Aim: find the biaxial strain in the (0001) plane at which Ba3Au2 (R-3) has a strain normal to the plane of -0.979 %, within 0.200 %. Method: PBEsol, run in the unnamed plane-wave code. The available settings are -2, -1, +1 and +2 %, and no others.

Starting at +2 %, the value comes out at -1.812 %. So far the result is too low. It is known that a crystal that is stretched in a plane usually gets thinner across it. The search therefore moves to -1 %, which gives 1.087 %. Drawing a straight line through the last two results puts the target near +1.1 %. At +1 %, the nearest available, the value is -0.999 %. This is close enough, and the search ends.